Searching among crystals of space group Imm2 that contain phosphorus for a chosen band gap

The search covers 9 crystals of space group Imm2 that contain phosphorus. The target is a band gap of 2.09 eV with a tolerance of 0.07 eV, and each candidate is calculated singly with HSE06 in VASP. The geometries used here come from an earlier relaxation with r2SCAN. The following table gives the known mean atomic mass of each candidate.

```json
[
  {"candidate": "Ga3AsP2", "mean atomic mass (u)": 57.67},
  {"candidate": "Al3AsPN", "mean atomic mass (u)": 33.47},
  {"candidate": "In2AsP", "mean atomic mass (u)": 83.88},
  {"candidate": "In3Sb2P", "mean atomic mass (u)": 103.16},
  {"candidate": "Ga3Sb2P", "mean atomic mass (u)": 80.61},
  {"candidate": "In3As2P", "mean atomic mass (u)": 87.55},
  {"candidate": "AlGa2As2P", "mean atomic mass (u)": 57.87},
  {"candidate": "Al3Sb2P", "mean atomic mass (u)": 59.24},
  {"candidate": "Ga2InSbP2", "mean atomic mass (u)": 73.00}
]
```

Among crystals of space group Imm2 that contain phosphorus, a higher mean atomic mass mostly goes with a smaller value of the band gap, according to earlier results. The search uses this relation.

For the first candidate, Ga3Sb2P, the band gap is 0.92 eV. The value falls short of the target, so the search moves to a lower mean atomic mass. The next candidate, Ga3AsP2, has 57.67 u. It yields 2.15 eV. With this result the sought crystal is found. The search is complete.